The pressure required for a chosen minimum direct gap in SrZr2PbO6 (P4/mmm)

The problem is to find the pressure at which the minimum direct gap of SrZr2PbO6 (P4/mmm) reaches 3.18 eV, within 0.01 eV. Calculations with PBE in VASP 6.6.1 are used to answer it. The search is restricted to the settings at which runs can be performed, namely 0, 3, 6, 9 and 12 GPa.

A first calculation at 0 GPa gives a value of 3.07 eV. The first run was placed at one end of the range of settings, and its result came out too low. Only settings on one side are left to try, so the search moves to 3 GPa, which gives 3.13 eV. A straight line through the last two runs reaches the target at about 5.5 GPa. The nearest available setting is 6 GPa, which gives 3.18 eV. The result is within the tolerance, so the target of 3.18 eV is met and no further runs are needed.